**Progress on screening crystals that contain mercury by band gap**

Which of these 10 crystals that contain mercury has a band gap of 1.56 eV, within 0.03 eV? We calculate the band gap one candidate at a time with B3LYP in PySCF 2.15.1. The crystal structures were relaxed beforehand with PBEsol.

The mean atomic mass is already known for every candidate and is listed below.

| candidate | structure | mean atomic mass (u) |
|---|---|---|
| ZnHgTeSe | P3m1 | 118 |
| HgCdSe2 | P3m1 | 118 |
| HgCdTe2 | P3m1 | 142 |
| HgCdTe2 | R3m | 142 |
| Zn2HgTe2Se | P3m1 | 111 |
| Cd2HgS3 | P3m1 | 87 |
| CdHgS2 | P3m1 | 94 |
| CdHg2Te3 | Imm2 | 149 |
| HgSe | zinc blende | 140 |
| Cd2HgSe3 | P3m1 | 110 |

We lean on earlier results for crystals that contain mercury, in which a higher mean atomic mass mostly goes together with a smaller band gap. The search opens with HgCdTe2 (P3m1). Its band gap is 0.81 eV. The value is too low, so we went for Zn2HgTe2Se, which has a lower mean atomic mass of 111 u. It gives 0.82 eV. The result is below the target, so the next pick has a lower mean atomic mass. That is Cd2HgS3, with 87 u, and it gives 1.57 eV. The target of 1.56 eV is met by Cd2HgS3, at 1.57 eV, and we stop there after three runs.